# MnNi (CsCl type): maximum zone-centre phonon frequency without LO shift controlled by pressure

Question: at which pressure does the maximum zone-centre phonon frequency without LO shift of MnNi (CsCl type) reach 276.6 cm⁻¹, within 2.0 cm⁻¹? Calculations with PBEsol in Quantum ESPRESSO answer it. Runs are possible only at the following settings: 0, 5, 10 and 15 GPa.

A first run at 0 GPa yields 259.0 cm⁻¹.

With the first run at the edge of the range already too low, the remaining candidates all lie on one side. The next is 5 GPa, with 272.4 cm⁻¹.

The step helped but did not reach the target. A run further on, at 10 GPa, yields 283.9 cm⁻¹.

Neither 5 GPa nor 10 GPa, which are neighbours, gives a result within the tolerance of the target, although 276.6 cm⁻¹ lies between their results. The best is 5 GPa at 272.4 cm⁻¹. Interpolating linearly gives about 6.8 GPa for the target.